For ZrTi3O8 (C2/m), we look for the pressure that brings the band gap to 1.970 eV, within 0.006 eV. Each setting is calculated with LDA, using GPAW. The calculations are limited to 0, 3, 6 and 12 GPa, and no other settings are possible.

We start at 0 GPa and obtain 1.948 eV. First run: extreme setting, value too low. Only the settings on one side remain, so 6 GPa comes next. Result: 1.982 eV. The linear estimate from the last two runs is about 3.9 GPa. The nearest setting that can be used is 3 GPa. It gives 1.966 eV. With this, the target 1.970 eV is met within the tolerance. The search is complete.

The table below lists all runs described above, in the order in which they were made.

\begin{tabular}{lr}
\hline
pressure (GPa) & band gap (eV) \\
\hline
0 & 1.948 \\
6 & 1.982 \\
3 & 1.966 \\
\hline
\end{tabular}